# Finding the share of Ga replaced by In that gives Ga3AsP2 (Cmc2_1) a target bulk modulus

The aim of this search is to find the share of Ga replaced by In at which the bulk modulus of Ga3AsP2 (Cmc2_1) reaches 65 GPa, within 1 GPa. Each run is a PET-OMAD-S calculation in UPET 0.3.1. Runs are available only at the following settings: 16.7, 66.7, 83.3 and 100 %.

The starting point is 100 %, and the result there is 61 GPa. The first run used the setting at one end of the available range, and its result was too low. Only settings on one side of it remain, so the next run uses 66.7 %, which gives 65 GPa. This meets the target: at 66.7 %, the result is 65 GPa. In total, two runs were needed.